**Picking from point defects in crystals that contain nitrogen by defect formation energy**

The aim is a crystal with a defect formation energy of 9.816 eV, within 0.300 eV, chosen from 12 point defects in crystals that contain nitrogen. Candidates are calculated one by one with PBEsol in the unnamed code. I start from the outward shift of the neighbours of the candidates, which is known from earlier calculations:

```
candidate   crystal structure                                                     defect  mean outward shift of neighbours (Å)
Sc3InN4                  R-3m                 Sc vacancy (site 1 of 2), cell of 31 atoms                                 0.135
CrMo3N4                 P-6m2                 Mo vacancy (site 1 of 2), cell of 31 atoms                                 0.025
Si2Ge3SnN8                 Pm                  N vacancy (site 3 of 8), cell of 41 atoms                                −0.043
AlIn3N4                 P-43m                                N vacancy, cell of 31 atoms                                 0.001
Zr2SN2               P6_3/mmc                               Zr vacancy, cell of 39 atoms                                 0.136
TiTa2Nb2N5             I4/mmm  N vacancy (next to 1 Nb, 4 Ta and 1 Ti), cell of 49 atoms                                −0.109
TaMoN2                    P-6                 Ta vacancy (3-fold site), cell of 35 atoms                                −0.012
ZrTi5N6                  C2/m                 Ti vacancy (site 2 of 3), cell of 35 atoms                                 0.072
RuWN                   P4/nmm                               Ru vacancy, cell of 23 atoms                                −0.110
SiGe5N8                    Cc                  N vacancy (site 5 of 8), cell of 27 atoms                                −0.080
AlGa2In3N6                 Cm                 Ga vacancy (site 2 of 2), cell of 35 atoms                                 0.262
ScAl2N3                P6_3mc                 N vacancy (next to 4 Al), cell of 47 atoms                                 0.002
```

Earlier results for point defects in crystals that contain nitrogen show that those with a larger outward shift of the neighbours mostly have a higher defect formation energy. I use this to guide my choice.

I start with the N vacancy in SiGe5N8, whose defect formation energy comes out at 3.476 eV. Too low, then. I move to the Sc vacancy in Sc3InN4, whose outward shift of the neighbours is larger at 0.135 Å, and get 9.795 eV. That meets the target 9.816 eV within the tolerance, so the search ends with this crystal.